# Which share of Ga replaced by Al gives Ga5InN6 (Cm) the wanted mean nearest-neighbour distance

Here is how I found the share of Ga replaced by Al at which Ga5InN6 (Cm) has a mean nearest-neighbour distance of 1.94 Å, to within 0.01 Å. All runs were done with PET-MAD-S 1.6 in UPET. I should add that I can only run the calculations at 0, 20, 60, 80 and 100 % and at nothing in between.

To begin with I tried 60 %, which gave 1.92 Å. It was too low, and without a second point I had no idea which way to go, so I ran 80 % as well, giving 1.91 Å. A straight line through the last two runs reaches the target at about 20 %, and the nearest setting available is 20 %, which gave 1.94 Å. Since this lies within the tolerance, the search was complete after three runs.